Calculations with HSE06@PBE in GPAW 26.7.0 were used to determine at which thickness of a hydrogen-capped film with (11-20) faces the electron affinity of SiC (wurtzite) comes to 1.48 eV, within 0.02 eV. The geometries were taken from an earlier relaxation with PBEsol. Runs are available at 4.6, 6.2, 7.7 and 9.2 Å and at no other settings, which means the setting in question can only be one of these.

A first calculation at 6.2 Å yields 1.51 eV. This is too high, and since one run alone does not show which way to go, a second run is made at 7.7 Å, giving 1.74 eV. The previous step moved away from the target, so the calculation is repeated at 4.6 Å, on the other side, giving 1.47 eV. This lies within the tolerance, so the search ends here after three runs.

Taken together, the runs described above are summarized below in the order of their execution.

| thickness (Å) | electron affinity (eV) |
|---|---|
| 6.2 | 1.51 |
| 7.7 | 1.74 |
| 4.6 | 1.47 |